The question is which of 14 crystals that contain caesium has a formation energy of -2.6447 eV/atom, within 0.1000 eV/atom. The formation energy is calculated for one candidate at a time with LDA in VASP. The table below lists the volume per atom of each candidate, as obtained in earlier calculations.

| candidate | volume per atom (Å³) |
|---|---|
| CsCdI2Br (Fmmm) | 35.785 |
| Cs2Zn3SN2 (P6/mmm) | 27.151 |
| Cs2Zn3N2O (P6/mmm) | 26.907 |
| CsKMoF6 (F-43m) | 16.831 |
| Cs2In2Br3F3 (R3m) | 26.029 |
| CsRbGa2BrCl5 (Imm2) | 26.545 |
| Cs2Pb2Br3Cl3 (Cm) | 36.415 |
| Cs2Cd3SN2 (P6/mmm) | 32.980 |
| CsKRuF6 (F-43m) | 16.367 |
| CsCdF3 (cubic perovskite) | 16.959 |
| Cs4VGaP4 (I222) | 30.770 |
| CsGaCuAs2 (P-4m2) | 26.243 |
| CsYTe2 (R-3m) | 36.618 |
| CsW2O6 (Fd-3m) | 15.085 |

Earlier results show a trend for crystals that contain caesium: those with a larger volume per atom mostly have a higher formation energy. Candidates are chosen with this in mind.

The search starts with CsKMoF6, for which the calculation gives -2.8382 eV/atom. To bring the result up, a candidate with a larger volume per atom is needed. The next calculation is for Cs2In2Br3F3, with a volume per atom of 26.029 Å³, and gives -2.0588 eV/atom. On a linear estimate from the last two results, the target corresponds to a volume per atom of about 19.115 Å³. The nearest remaining candidate is CsCdF3, with 16.959 Å³. It gives -2.6483 eV/atom. This result, -2.6483 eV/atom for CsCdF3, satisfies the target, and the search concludes.